I wanted to know at which biaxial strain in the (001) plane the density of SrCaF4 (P4/mmm) would come to 3.932 g/cm³, within 0.008 g/cm³. This was worked out with HSE06 calculations in the unnamed code. The only settings at which runs could be carried out were -3, -2, -1 and 0 %.

A first run was made at 0 %. It gave 3.765 g/cm³. At this point the value was too low. From physics, stretching a crystal usually lowers its density. Following this, −1 % was run next and gave 3.818 g/cm³. A linear estimate based on the last two runs gave about −3.2 %. The run at the nearest available setting, −3 %, gave 3.927 g/cm³. Since this lay within the tolerance, no further runs were needed, and three runs had been made in total.

The runs were recorded in the table below in the same order as they were made.

<table>
<tr><th>strain (%)</th><th>density (g/cm³)</th></tr>
<tr><td>0</td><td>3.765</td></tr>
<tr><td>−1</td><td>3.818</td></tr>
<tr><td>−3</td><td>3.927</td></tr>
</table>